# Reaching a target density of states near the Fermi level for ThCdIr (P-62m) by adjusting the share of Th replaced by La

Our task concerns ThCdIr (P-62m). We look for the share of Th replaced by La at which its density of states near the Fermi level is 0.70 states/eV per atom, within 0.01 states/eV per atom. The calculations use PBEsol and run in the unnamed plane-wave code. Keep in mind that only a few settings are available. They are 0, 33.3, 66.7 and 100 %.

First we try 100 %. We obtain 0.53 states/eV per atom. A result that is too low at the outermost setting leaves only one direction open. The subsequent run therefore used 66.7 %, for which the value was 0.59 states/eV per atom. From the last two runs, a linear estimate gives about 6 %. The nearest available setting is 0 %. It yields 0.70 states/eV per atom. We have hit the target within the tolerance. The search is over.